Goal: the share of Zr replaced by Hf at which Zr2In3Au3 (P-4m2) has a density of 11.8 g/cm³, within 0.1 g/cm³. Calculations with PBE in the unnamed code. Settings other than 0, 25, 50, 75 and 100 % cannot be run.

The first setting, 100 %, gives 13.2 g/cm³. Value too high at the extreme setting of the first run. That leaves settings on one side only. Next: 50 %, giving 12.3 g/cm³. A straight line through the last two runs reaches the target near 22 %. The nearest available setting is 25 %, which gives 11.8 g/cm³. The target of 11.8 g/cm³ is met within tolerance, so the search stops here.